At what pressure does the density of SnAs (rock salt) come to 6.949 g/cm³, within 0.020 g/cm³? To find out, we ran PBE+D3(BJ) calculations in Quantum ESPRESSO 7.5 at several settings. The settings open to us are 0, 1, 2, 3 and 4 GPa, and no runs are possible in between.

At 0 GPa, the first calculation yields 6.869 g/cm³. Our current value is too low. Physics points the way here: pressure raises the density. Following that, we moved to 1 GPa and obtained 6.960 g/cm³. That is close enough to the target of 6.949 g/cm³, and no further runs are needed. If we interpolate between the runs, the value would be exactly 6.949 g/cm³ at roughly 0.88 GPa.